## Search among crystals that contain lanthanum for a crystal with a given mean nearest-neighbour distance

Candidates from 15 crystals that contain lanthanum are calculated one by one with MACE-MPA-0+D3(BJ) in MACE until one has a mean nearest-neighbour distance of 2.671 Å within 0.030 Å.

For all candidates, the mean atomic mass is known beforehand and listed below.

```
candidate           mean atomic mass (u)
LaAlAg2O4 (C2/m)                    55.7
LaTaPb2O6 (C2/m)                    83.0
LaScHf2O7 (C2)                      59.3
La3YI4O4 (I4mm)                     89.8
La4Y2O9 (C2/m)                      58.5
KLaHfSnO6 (P4/mmm)                  57.1
LaNbSi2O8 (I-4m2)                   34.7
La2SO6 (C2/c)                       45.1
La2ScInO6 (P2_1/c)                  53.4
LaYSc2O6 (P-3m1)                    41.4
NaLaZr2O6 (Cm)                      44.0
La2AsN (R-3m)                       91.7
LaLuO3 (P2_1/m)                     72.4
La5ScO9 (P3m1)                      58.9
LaYScAlO6 (I-4)                     39.6
```

For crystals that contain lanthanum, earlier results indicate that the mean nearest-neighbour distance is mostly larger where the mean atomic mass is higher. This guides the choice.

We start with La2SO6, whose mean nearest-neighbour distance comes out as 1.886 Å.

A higher mean atomic mass should raise the result, so La3YI4O4 (89.8 u) is calculated next, giving 2.679 Å.

It is thus the crystal sought, identified after two runs.